Target effective electron mass in crystals of space group I-42d

Goal: an effective electron mass of 0.32 mₑ, within 0.01 mₑ, among 10 crystals of space group I-42d. Method r2SCAN, program VASP, one crystal per run.

Known values of band gap from previous calculations, per candidate:

```
candidate	band gap (eV)
MgGeAs2	1.194
GaAgTe2	0.714
GaCuSe2	0.560
BeGeN2	3.788
InBN2	2.209
GaCuS2	1.256
MgCN2	4.643
Al2TeC	1.075
GaCuTe2	0.720
ZnSnP2	1.268
```

Guide for the search: in earlier results for crystals of space group I-42d, effective electron mass mostly rises with band gap, a larger band gap going with a larger effective electron mass. First candidate: GaCuTe2. Effective electron mass: 0.07 mₑ. To bring the result up, InBN2 is calculated next, with a larger band gap of 2.209 eV. It gives 0.32 mₑ. That meets the target of 0.32 mₑ, so this crystal is the one looked for. Stopped after two runs.